## TiSnPb2O6 (Fm-3m): adjusting biaxial strain in the (001) plane to reach a target volume per atom

At which biaxial strain in the (001) plane does the volume per atom of TiSnPb2O6 (Fm-3m) reach 12.51 Å³, within 0.02 Å³? We answer this with PET-MAD-S 1.6 calculations in UPET 0.3.1. Only the settings -2.25, -1.5, -0.75 and 0 % are available, so the search is limited to these values.

The search opens with a run at 0 %, which gives 12.86 Å³.

The current value is too high. From physics, stretching a crystal usually gives it more volume. That points us to -1.5 %, and the run gives 12.63 Å³.

Following a straight line through the two latest results, the target should lie near -2.28 %. The run at -2.25 %, the nearest setting, gives 12.52 Å³.

That is within the tolerance, and the search ends after three runs.

For reference, here are all the runs from this search, in the order they were carried out:

| strain (%) | volume per atom (Å³) |
|---|---|
| 0 | 12.86 |
| -1.5 | 12.63 |
| -2.25 | 12.52 |